**Finding a target change in volume per atom among point defects in crystals that contain molybdenum**

Which of 12 point defects in crystals that contain molybdenum has a change in volume per atom of 1.152 %, within 0.080 %? We calculate the change in volume per atom with PET-OMat-S+D3(BJ) in UPET 0.3.1, one candidate at a time.

Previous calculations supply the distance to the site's neighbours for all candidates, which the table shows.

\begin{tabular}{lrrr}
\hline
candidate & crystal structure & defect & mean distance to neighbours (Å) \\
\hline
WMo3TeS7 & P3m1 & V-doped, cell of 36 atoms & 2.50 \\
Mo2Se3S & P3m1 & Sc-doped, cell of 24 atoms & 2.60 \\
WMo3Se4S4 & Cm & 16.7\% V & 2.40 \\
WMo3TeSe7 & Cm & S-doped, cell of 24 atoms & 2.41 \\
W2Mo2Se3S5 & P3m1 & As-doped, cell of 36 atoms & 2.56 \\
W3MoS8 & Pmm2 & Nb-doped, cell of 24 atoms & 2.45 \\
Mo4Se7S & P3m1 & W-doped, cell of 36 atoms & 2.53 \\
CaMoO4 & I4\_1/a & Ta-doped, cell of 48 atoms & 1.88 \\
WMo3Se3S5 & Pm & Cl-doped, cell of 24 atoms & 2.48 \\
MoSe2 & P6\_3/mmc & Al-doped, +3\% biaxial strain in the (0001) plane, cell of 24 atoms & 2.56 \\
MoSnS4 & P-6m2 & 25\% Cl & 2.81 \\
W3MoSe5S3 & P3m1 & Bi-doped, cell of 36 atoms & 2.87 \\
\hline
\end{tabular}

Earlier results on point defects in crystals that contain molybdenum point to a trend: where the distance to the site's neighbours is larger, the change in volume per atom is mostly larger. This trend guides the choice.

We begin the search with Ta-doped CaMoO4 and obtain 0.047 %.

That is too low, so we turn to a crystal with a larger distance to the site's neighbours: WMo3Se4S4 with 16.7% V, with 2.40 Å. It gives -0.723 %.

The result for WMo3Se4S4 with 16.7% V moves away from the target, against the rule of thumb, so the distance to the site's neighbours does not decide everything. Since the value lies below the target, we move to a larger distance to the site's neighbours and take Bi-doped W3MoSe5S3, at 2.87 Å. It yields 1.200 %.

That value matches the target, 1.152 %, and the search ends after three runs.